Finding the biaxial strain in the (110) plane that gives BaCaTi2O6 (P4/mmm) a chosen strain normal to the plane

For BaCaTi2O6 (P4/mmm), the strain normal to the plane should reach -0.7 %, within 0.2 %. The biaxial strain in the (110) plane needed is found with LDA in VASP. The choice is limited to -2.4, -1.2, +1.2 and +2.4 %, since runs are possible only there.

Starting at -1.2 %, the value is 0.8 %. The value so far is too high. Since a crystal that is stretched in a plane usually gets thinner across it, the next setting is +2.4 %, which gives -1.5 %.

The last two runs, joined by a straight line, point to about +1.1 %. At +1.2 %, the nearest available setting, the value is -0.8 %. The search therefore ends, since the result is within the tolerance.